The aim is to find the biaxial strain in the (001) plane that brings the mean nearest-neighbour distance of ZrHfO4 (Pc) to 2.09 Å with a tolerance of 0.01 Å. Calculations are carried out at the PBE level in VASP. Runs are available exclusively at -3, -1.5, 0, +1.5 and +3 %, and no intermediate settings were examined.

An initial run at +3 % yields 2.13 Å.

The present value is too high. Because stretching a crystal usually moves its atoms apart, the appropriate next setting is 0 %, and this yields 2.09 Å. This value meets the target within the tolerance, and no further calculations are required.